Using PBEsol in the unnamed plane-wave code, I looked for the biaxial strain in the (001) plane that brings the volume per atom of ZrTi3CrN5 (I4mm) to 9.414 Å³, to within 0.020 Å³. Keep in mind that we can run it at -2.4, -1.6, -0.8 and 0 %, and at no other setting.

I started at 0 %, which gave 9.764 Å³.

The value so far is too high. Since stretching a crystal usually gives it more volume, the next setting belongs on the side that corrects this, so I tried -0.8 %, which gives 9.642 Å³.

Drawing a straight line through the last two results puts the target at roughly -2.30 %. The closest setting I could use was -2.4 %, and it gave 9.406 Å³.

This result is close enough to 9.414 Å³, so no further runs are needed. The search took three runs in total.